The aim here is to find, among 14 crystals that contain aluminium, one with a band gap of 5.81 eV to within 0.20 eV. Each candidate is calculated in turn using HSE06 in VASP 6.6.1. We used crystal structures relaxed earlier with PBE.

Each candidate's mean atomic mass is known in advance, as the following table shows.

```
candidate	mean atomic mass (u)
AlP (rock salt)	29
AlSb (rock salt)	74
AlGa4P5 (R3m)	46
GdAlO3 (R-3c)	46
AlN (rock salt)	20
AlAs (rock salt)	51
AlGa2Sb3 (Imm2)	89
AlGa2Sb2As (P3m1)	81
AlFeF5 (Immm)	25
Li4AlGa2InO8 (C2)	27
ScAlBN3 (P3m1)	21
AlGaInSb2As (Cm)	88
Al12SbAs9P2 (Pm)	49
AlAgSe2 (I-42d)	73
```

Earlier results for crystals that contain aluminium show that those with a higher mean atomic mass mostly have a smaller band gap, which helps guide the choice here.

The first candidate is AlAs, with a band gap of 0.00 eV. That is too low, so we turn to a crystal with a lower mean atomic mass: ScAlBN3, whose mean atomic mass is 21 u. It gives 3.44 eV. With the result below the target, we try AlN, whose mean atomic mass of 20 u is lower. Its result is 5.81 eV. That makes it the crystal the search was after, and it ends after three runs.